Sought: the share of S replaced by Se at which the maximum zone-centre vibration frequency of WS2 (R3m) reaches 343.5 cm⁻¹, within 20.0 cm⁻¹. This is answered by calculations with PBE+D3(BJ) in VASP. Runs are restricted to the settings 0, 25, 50, 75 and 100 %.

At 0 %, the first result is 431.3 cm⁻¹. An extreme setting was used first and produced a result above the target. Only one side of the range is left to search. 50 % gave 411.5 cm⁻¹.

The last change moved toward the target without reaching it. At 100 %, further along, 302.0 cm⁻¹ is obtained. A straight line through the last two runs reaches the target at about 81 %. The nearest available setting, 75 %, gives 390.6 cm⁻¹. 75 % and 100 % are neighbouring settings. The target of 343.5 cm⁻¹ lies between their results, but neither is within the tolerance. The closest is 100 %, with 302.0 cm⁻¹. Linear interpolation between the two results puts the target at about 88 %.